We want the strain along [100] under uniaxial stress at which TiWSi4 (Amm2) has a density of states near the Fermi level of 0.513 states/eV per atom, to within 0.002 states/eV per atom. The runs use vdW-DF-C09 in SIESTA. Structure relaxation was done separately, with PBEsol. The available settings are -2, -1, 0, +1 and +2 %. There are no runs at any other setting.

The first calculation, at 0 %, yields 0.532 states/eV per atom. That is too high, and one run does not tell us which way to go. So a second run at -2 %: it gives 0.588 states/eV per atom.

A straight line through the last two runs reaches the target at about +0.7 %. The nearest available setting is +1 %, which gives 0.512 states/eV per atom. This lies within the tolerance of the target, and the search is done.